Searching among crystals of three elements for a chosen effective hole mass

This search covers 8 crystals of three elements. The aim is an effective hole mass of 1.2 mₑ, within 0.1 mₑ, calculated with rev-vdW-DF2 in VASP, one crystal after another.

Earlier calculations give the minimum direct gap for each candidate, listed in the table below.

```
candidate	minimum direct gap (eV)
B4AsN3 (P-6m2)	0.315
PtSnS4 (P2/m)	1.194
ZnGeO2 (C2/m)	1.413
ZnPbSe2 (Cm)	0.988
Hf2Se3S (Pm)	0.616
ZrSnCl6 (P-31m)	2.445
SrGeCl4 (P4/nmm)	3.142
AlIn7S8 (Cm)	0.861
```

Earlier results for crystals of three elements show that those with a larger minimum direct gap mostly have a larger effective hole mass. This guides the choice of candidates.

We start with AlIn7S8 and get 0.3 mₑ. The result lies below the target. Next is ZrSnCl6, whose minimum direct gap is larger (2.445 eV), and it yields 0.8 mₑ. Since the value is too low, we try SrGeCl4, which has a larger minimum direct gap (3.142 eV). Result: 1.4 mₑ. The search stops here after three runs. The results so far and the search rule put the wanted minimum direct gap between 2.445 eV and 3.142 eV, but none of the untried candidates falls in that range. The closest result is 1.4 mₑ for SrGeCl4.